### Which of the crystals of space group Imm2 that contain nitrogen has the band gap we want

We're looking among 8 crystals of space group Imm2 that contain nitrogen for one with a band gap of 1.366 eV, to within 0.060 eV. We work through them one by one, using rSCAN in VASP 6.6.1. The geometries come from an earlier relaxation with r2SCAN.

The table below gives the mean atomic mass for all candidates, known in advance.

| candidate | mean atomic mass (u) |
|---|---|
| Ta3NbN4 | 86.5 |
| Ti3MoN2 | 44.6 |
| Zr4NbC3N2 | 52.2 |
| YScInN3 | 48.5 |
| YScBN3 | 31.1 |
| YScAlN3 | 33.8 |
| GaB2N3 | 22.2 |
| HfTi2MoN2 | 66.4 |

In crystals of space group Imm2 that contain nitrogen, the trend from earlier results is that the band gap is mostly smaller where the mean atomic mass is higher. We'll let that guide the choice.

1. Our first calculation is for GaB2N3, and it gives 3.425 eV.
2. Too high. Next is Zr4NbC3N2, whose mean atomic mass is higher at 52.2 u, and it gives 0.000 eV.
3. A linear estimate from the last two runs points to a mean atomic mass of around 40.2 u. So next is Ti3MoN2, at 44.6 u, and the result is 0.000 eV.
4. Since the result is below the target, we pick YScBN3 with its lower mean atomic mass of 31.1 u. That gives 1.089 eV.

Think of it as a window on mean atomic mass, from 22.2 u up to 31.1 u. The results so far, together with the rule behind the search, say the crystal for 1.366 eV belongs in there. No candidate we still have untried is inside the window. YScBN3 is the closest, with 1.089 eV.